**Adjusting the thickness of a film with (110) faces to reach a required ionisation energy of GaAs (zinc blende)**

The aim is to find the thickness of a film with (110) faces that brings the ionisation energy of GaAs (zinc blende) to 5.079 eV, with a tolerance of 0.001 eV. Runs were done with LDA in VASP 6.6.1. The crystal structures had been relaxed beforehand with r2SCAN, a different method from the one used here. Apart from 4, 10, 16 and 22 Å, no settings are accessible to the runs.

A first calculation was made at 16 Å, giving 5.082 eV.

Too high a value is obtained. To find the direction, a further run was made at 4 Å, with a result of 5.429 eV.

As the last step moved away from the target, a run at 22 Å on the opposite side was made. It yields 5.079 eV.

This falls within the tolerance, so the search is complete after three runs.